The task was to find, by calculation with PET-MAD-S 1.6+D3(BJ) in UPET, the biaxial strain in the (001) plane at which ScAlN2 (P4/mmm) has a volume per atom of 9.99 Å³ within 0.03 Å³. I should say that runs are possible at 0, +1.2, +2.4 and +3.6 % and at nothing in between.

Starting at 0 %, the result was 9.83 Å³. Up to now the value is too low. It is known that stretching a crystal usually gives it more volume. Following that, the search moves on to +2.4 %, where the result is 10.18 Å³. A linear estimate from the last two runs gives about +1.1 %. The next run was therefore at +1.2 %, the nearest available setting, with a result of 10.00 Å³. That meets the target within the tolerance, so there was no need to go further. In all, the search used three runs.